I search 8 crystals that contain oxygen for a minimum direct gap of 1.8 eV ± 0.1 eV, calculating one candidate after another with vdW-DF-cx in SIESTA. The geometries come from an earlier relaxation with rev-vdW-DF2. Below, I list the known mean atomic mass of every candidate.

| candidate | mean atomic mass (u) |
|---|---|
| VPb3PO8 (R3m) | 64.0 |
| Ga2Cd2O5 (P-3m1) | 49.4 |
| Ge3Sn5O8 (P4mm) | 58.7 |
| TaPb3PO8 (R3m) | 74.0 |
| Pb3AsPO8 (R3m) | 65.8 |
| Sn5O6 (P2_1/c) | 62.7 |
| Ga2Ge2O5 (P-3m1) | 40.5 |
| PbC2O4 (P-1) | 42.2 |

Earlier results for crystals that contain oxygen show that those with a higher mean atomic mass mostly have a larger minimum direct gap. I use this to guide the choice.

1. My first run is for Ga2Ge2O5. The minimum direct gap is 0.9 eV.
2. That is too low, so I turn to a crystal with a higher mean atomic mass: Ge3Sn5O8, at 58.7 u. It gives 1.3 eV.
3. The result is below the target. Next is VPb3PO8, whose mean atomic mass is higher at 64.0 u. It gives 3.2 eV.
4. Fitting a straight line to the last two results gives a mean atomic mass of about 60.1 u. The nearest candidate left is Sn5O6, at 62.7 u, which gives 1.8 eV.

It matches the target of 1.8 eV, and I stop after four runs.